# How to pick, from crystals that contain caesium, a crystal with a given band gap

The task is to pick out, from 10 crystals that contain caesium, one that has a band gap of 3.28 eV within 0.20 eV. We calculate the band gap for a single candidate at a time with r2SCAN+rVV10, run in the unnamed plane-wave code.

For each candidate the mean atomic mass is known in advance, as the following table shows.

\begin{tabular}{lrr}
\hline
candidate & structure & mean atomic mass (u) \\
\hline
Cs2TlF3 & P-6m2 & 87.87 \\
CsPbI3 & cubic perovskite & 144.16 \\
CsH & rock salt & 66.96 \\
CsSnI3 & cubic perovskite & 126.46 \\
CsCl & CsCl type & 84.18 \\
CsCl & rock salt & 84.18 \\
CsPbF3 & cubic perovskite & 79.42 \\
Cs2O & R-3m & 93.94 \\
CsSnI3 & P4/mbm & 126.46 \\
Cs2RbCl3 & R-3m & 76.27 \\
\hline
\end{tabular}

To choose among the candidates, we rely on earlier results for crystals that contain caesium. In those, a higher mean atomic mass has mostly been accompanied by a smaller band gap.

A first calculation for Cs2RbCl3 gives 4.55 eV.

This is too high, so we next try a crystal with a higher mean atomic mass: Cs2TlF3, whose mean atomic mass is 87.87 u. It gives 1.28 eV.

From a linear estimate based on the last two results, the target lies at a mean atomic mass of about 80.78 u. Among those left, CsPbF3 is nearest (79.42 u) and gives 3.04 eV.

At this point the search has come to an end without a match. Judging from the results so far and the rule that guided the search, the crystal we are looking for should have a mean atomic mass between 76.27 u and 79.42 u. However, none of the candidates we have not yet tried falls in that range, so there is nothing left to test. The closest result we obtained was that of CsPbF3, at 3.04 eV, after three runs in total.